Selecting from crystals of space group P-6 by formation energy

Find which of 10 crystals of space group P-6 has a formation energy within 0.06 eV/atom of 0.28 eV/atom. Each candidate is calculated in turn, using PBEsol in Quantum ESPRESSO. We begin with the volume per atom of each candidate, known from earlier calculations.

| candidate | volume per atom (Å³) |
|---|---|
| Pd6SiGe2 | 14.5 |
| NbMoN2 | 10.9 |
| Si3Ge3P8 | 22.1 |
| Ta2NbV3N6 | 10.3 |
| NbAlN2 | 10.6 |
| TiTa2N3 | 10.9 |
| Ti3Ni3Si2Ge | 13.0 |
| TaNbC2 | 11.9 |
| Ta2NbN3 | 11.2 |
| Si3Pb3P8 | 25.5 |

Among crystals of space group P-6, a larger volume per atom has mostly gone with a higher formation energy in earlier results, and we use this to choose. The first candidate is Ta2NbV3N6. Its formation energy comes out at −1.29 eV/atom. The result is too low, so a crystal with a larger volume per atom comes next: Si3Ge3P8, with a volume per atom of 22.1 Å³. It gives 0.17 eV/atom. Below target, so the next candidate has a larger volume per atom. This is Si3Pb3P8, at 25.5 Å³, giving 0.32 eV/atom. That is close enough to the target, so this crystal is the answer.